We have 11 crystals that contain aluminium. We want one with a Young's modulus of 60.07 GPa, give or take 8.00 GPa. Each candidate is calculated separately with HISS in the unnamed code. We start from what earlier calculations give us. That is the volume per atom of every candidate, listed below.

| candidate | structure | volume per atom (Å³) |
|---|---|---|
| Al2Co | antifluorite | 14.4 |
| Li2Al2SeS3 | C2 | 20.4 |
| Zn2AlAgTe4 | I-42m | 29.5 |
| BaMgAl3 | I-4m2 | 25.0 |
| Al2CuIr | Heusler | 13.2 |
| Mg2AlAgSe4 | I-42m | 25.4 |
| Al2Ru | Fddd | 13.5 |
| Al2Ru | Cmcm | 13.5 |
| NaZn2AlTe4 | I-42m | 31.1 |
| Y3AlO | Pm-3m | 20.9 |
| TiAlAg2 | P4/mmm | 16.9 |

Among crystals that contain aluminium, earlier results link the two properties. A larger volume per atom mostly comes with a lower Young's modulus. That guides the next choice.

We calculate Al2Co first and get 140.35 GPa. That is too high. So we want a crystal whose volume per atom is larger. We take Li2Al2SeS3, with a volume per atom of 20.4 Å³. It gives 62.53 GPa. This is close enough to 60.07 GPa. So this crystal is the one we wanted.